Determination of the biaxial strain in the (010) plane that sets the minimum direct gap of BaZrS3 (Pnma)

Question: at which biaxial strain in the (010) plane does the minimum direct gap of BaZrS3 (Pnma) reach 0.901 eV, within 0.010 eV? Calculations with PBE in Quantum ESPRESSO are used to answer it. Structural relaxation was done in advance, with PBEsol. Only the settings -3, -1.5, 0, +1.5 and +3 % are accessible to the calculations.

The search starts at 0 %, which gives 0.986 eV. This is above the target. One run does not show which direction lowers the value, so a second run is made at +1.5 %. It gives 1.011 eV. The direction was wrong. A run at −3 %, on the opposite side, gives 0.748 eV. With the target bracketed by −3 % and 0 %, the setting −1.5 % is tried next and gives 0.900 eV. This is within the tolerance of the target, and the search stops after four runs.